**Finding the biaxial strain in the (11-20) plane at which Ti2InC (P6_3/mmc) has the wanted density**

We want to find the biaxial strain in the (11-20) plane at which the density of Ti2InC (P6_3/mmc) comes to 6.376 g/cm³, to within 0.010 g/cm³, using PBEsol calculations in VASP. The available settings are -1.5, -0.75, 0, +0.75 and +1.5 %, and any answer must come from this list.

A first run at 0 % yields 6.296 g/cm³. Our current value was too low. Physics helps here: stretching a crystal usually lowers its density. That fixes the side of the next setting, −1.5 %, and the run there gave 6.444 g/cm³.

Taking a straight line through the last two runs, we expect the target near −0.81 %. The run at −0.75 %, the nearest setting available, gives 6.370 g/cm³. This result is inside the tolerance, so the search is complete.

Here is the full list of runs described in this section, in the order in which they were carried out.

| strain (%) | density (g/cm³) |
|---|---|
| 0 | 6.296 |
| −1.5 | 6.444 |
| −0.75 | 6.370 |